Which of 10 crystals of space group Amm2 has a minimum optical phonon frequency of 66.3 cm⁻¹, within 2.0 cm⁻¹? The minimum optical phonon frequency is calculated for one candidate at a time, with CHGNet 0.3.0 in the chgnet package.

Earlier calculations give the bulk modulus of each candidate. The table lists them.

```
candidate  bulk modulus (GPa)
LaLu2AlO6               145.7
TaWO5                   166.5
Ba2NbFeO6               118.1
Mg2CrSO8                 49.5
NaHf2FeO6               132.9
LiTiWO5                  80.8
LaLu2FeO6               152.0
RuWO5                   169.8
Mg2CrSeO8                49.6
Si5Ge3                   63.8
```

We can use a trend here. Earlier results for crystals of space group Amm2 show that the minimum optical phonon frequency is mostly lower where the bulk modulus is higher. This points to the next candidate.

We start with LaLu2AlO6. The result is 72.0 cm⁻¹. Too high. We move to a higher bulk modulus and pick LaLu2FeO6 (152.0 GPa). The result is 65.1 cm⁻¹. The result matches 66.3 cm⁻¹ within the tolerance. The search among the crystals stops here.